# The search for a given Young's modulus among crystals that contain lithium

Which of 9 crystals that contain lithium has a Young's modulus of 21 GPa, within a tolerance of 3 GPa? To answer this, the Young's modulus of individual candidates is calculated in turn with SevenNet-0+D3(BJ) in SevenNet. Earlier calculations provide the mean nearest-neighbour distance for every candidate. These values are collected below.

| candidate | mean nearest-neighbour distance (Å) |
|---|---|
| Li6LaYBi4 (P2/m) | 2.8536 |
| Li8Ge2SO7 (Pm) | 1.8711 |
| KNa4LiSb2 (R-3m) | 3.0284 |
| LiBiO3 (R-3) | 2.1068 |
| SrLi3AlTe4 (P-43m) | 2.7489 |
| Li2SnO3 (Cmc2_1) | 1.9492 |
| LiAgAu2I8 (P-1) | 2.7325 |
| Li3Cl2F (I4/mmm) | 2.1316 |
| KLiBi2O6 (R3) | 2.1658 |

For crystals that contain lithium, previous results suggest that the mean nearest-neighbour distance and the Young's modulus tend to move in opposite directions: those with a larger mean nearest-neighbour distance mostly have a lower Young's modulus. This serves as a guide in the present search. The search begins with SrLi3AlTe4, for which the calculation gives 27 GPa. Since the result exceeds the target, the next candidate is chosen with a larger mean nearest-neighbour distance. This is Li6LaYBi4, with a mean nearest-neighbour distance of 2.8536 Å, and its calculation yields 42 GPa. Against the expected tendency, Li6LaYBi4 takes the value further from the target. Evidently, the mean nearest-neighbour distance does not determine the outcome on its own. To lower the result, a candidate with a larger mean nearest-neighbour distance is selected, namely KNa4LiSb2 (3.0284 Å). It yields 23 GPa. The target is met by KNa4LiSb2, at 23 GPa, after three runs in total.